## Which of the crystals that contain gallium has the wanted band gap?

Out of 14 crystals that contain gallium, we wanted the one whose band gap is 3.313 eV, give or take 0.100 eV. Each candidate was calculated in turn with revPBE, using SIESTA.

The mean atomic mass of every candidate was known beforehand. Here it is:

| candidate | structure | mean atomic mass (u) |
|---|---|---|
| Al3Ga2Sb2As3 | R3m | 68.9 |
| AlGa2AsP2 | Imm2 | 50.5 |
| GaCuAg5Sn | Pmm2 | 98.9 |
| Al3Ga | C2/m | 37.7 |
| Al6GaP7 | R3m | 32.0 |
| GaAl3N4 | P-43m | 25.8 |
| ScAlGaInO6 | Cm | 35.2 |
| GaIn2As2P | Imm2 | 80.0 |
| GaBP2 | P-4m2 | 35.6 |
| TaGaO4 | Cmc2_1 | 52.4 |
| GaN | wurtzite | 41.9 |
| AlGa3O6 | R3 | 33.2 |
| YGaN2 | P3m1 | 46.7 |
| ScTa2GaO8 | Cm | 50.4 |

Among crystals that contain gallium, a higher mean atomic mass has mostly gone with a smaller band gap in earlier results. I used that to guide the choice.

For the first run I took GaN, and the result is 1.651 eV.

This is less than the target, which points toward a lower mean atomic mass. Al6GaP7, with 32.0 u, gives 1.600 eV.

The rule of thumb did not hold for Al6GaP7, whose value moved away from the target. The mean atomic mass is only part of the picture, and the search goes on. Since the value falls short, the next candidate is GaAl3N4, whose mean atomic mass of 25.8 u is lower. The result is 3.381 eV.

This crystal is the answer, since its result is within the tolerance of the target.